Finding the pressure that gives TiNi2RuSi8 (P2/m) a desired lattice parameter c

Calculations with PBEsol in CP2K are used to determine the pressure at which TiNi2RuSi8 (P2/m) reaches a lattice parameter c of 7.42 Å, allowing a deviation of 0.01 Å. Calculations are available only at 0, 2, 4 and 6 GPa, so the answer can be given only in terms of these settings.

A first calculation at 0 GPa gives a value of 7.50 Å. The value obtained so far is too high, and since pressure usually shortens the lattice parameters, the next run was placed at 2 GPa, which gave 7.47 Å.

A linear estimate from the two latest runs gives about 5.3 GPa for the target, and the nearest available setting, 6 GPa, produces 7.42 Å. This lies within the tolerance of the target, and the search therefore ends here.